### Search for a given ionisation energy in films with (11-20) faces that contain sulfur

The search covers 8 films with (11-20) faces that contain sulfur for an ionisation energy of 5.734 eV, within 0.030 eV. Each candidate is run separately with PBE+D3(BJ) in CP2K. The geometries used here were relaxed with PBEsol beforehand. The band gap of every candidate is known from earlier calculations and listed below.

```
candidate         crystal structure   film  band gap (eV)
Zn3HgS4(11-20)                 P3m1  9.6 Å           1.72
ZnS(11-20)                 wurtzite  7.6 Å           2.80
Zn3TeSeS(11-20)                P3m1  8.1 Å           2.00
Cd5TeSeS3(11-20)                R3m  6.4 Å           1.64
Zn2SeS(11-20)                   R3m  5.8 Å           2.20
Hg2SeS(11-20)                  P3m1  6.4 Å           1.28
CdZnS2(11-20)                   R3m  7.9 Å           2.06
ZnSiCS(11-20)                   R3m  6.6 Å           1.12
```

Among films with (11-20) faces that contain sulfur, those whose band gap is larger have mostly shown a higher ionisation energy in earlier results. The search uses this as a guide.

CdZnS2(11-20) comes first. Its ionisation energy is 6.038 eV. The result is too high. Next comes Cd5TeSeS3(11-20), whose band gap is smaller (1.64 eV). It gives 5.503 eV. The linear estimate from the last two results is a band gap of about 1.82 eV. The closest remaining candidate is Zn3HgS4(11-20), at 1.72 eV: 5.793 eV. Outcome: none. By the search rule and the results so far, the band gap should lie between 1.64 eV and 1.72 eV. No remaining candidate has a band gap in that interval. The nearest value came from Zn3HgS4(11-20) (5.793 eV).